# BaSrNb2O6 (P4/mmm): volume per atom against biaxial strain in the (001) plane

Runs in VASP with PBEsol are used to find the biaxial strain in the (001) plane at which the volume per atom of BaSrNb2O6 (P4/mmm) comes to 13.03 Å³, to within 0.02 Å³. Calculations are limited to -2.25, -1.5, -0.75 and 0 %.

The search begins at 0 %, which gives 13.28 Å³. -0.75 % is tried next because the value so far is too high and stretching a crystal usually gives it more volume. The result is 13.15 Å³. Drawing a straight line through the last two results puts the target near -1.44 %. At -1.5 %, the nearest available, the value is 13.02 Å³. That is within the tolerance, so the search ends here.